## Tuning the density of Mn6SiSnC2 (P4/mmm) by biaxial strain in the (001) plane

The aim is the biaxial strain in the (001) plane at which Mn6SiSnC2 (P4/mmm) has a density of 7.67 g/cm³, within 0.02 g/cm³. Runs with PBEsol in GPAW are used to find it. The available settings are limited to -1.2, 0, +1.2 and +2.4 %.

A first calculation at −1.2 % yields 7.80 g/cm³.

It is known that stretching a crystal usually lowers its density. The value so far being too high, 0 % was chosen next and gave 7.67 g/cm³. This meets the target of 7.67 g/cm³ within the tolerance, and the search stops after two runs.